**Adjusting strain along [1-100] under uniaxial stress to reach a target volume per atom in NaS (P-62m)**

The question is: what strain along [1-100] under uniaxial stress brings the volume per atom of NaS (P-62m) to 22.76 Å³, to within 0.02 Å³? The calculations use PBE in GPAW 26.7.0. Runs can be done at -3, -2, -1 and 0 %, and at no other setting.

The first run, at 0 %, gives 22.86 Å³. The next run uses -2 % and gives 22.63 Å³. This choice follows from two facts: the value so far is too high, and stretching a crystal usually gives it more volume.

A linear estimate from the last two runs puts the target near -0.9 %. We use the closest available setting, -1 %. It gives 22.75 Å³. The result meets the target of 22.76 Å³ within the tolerance. The search stops here.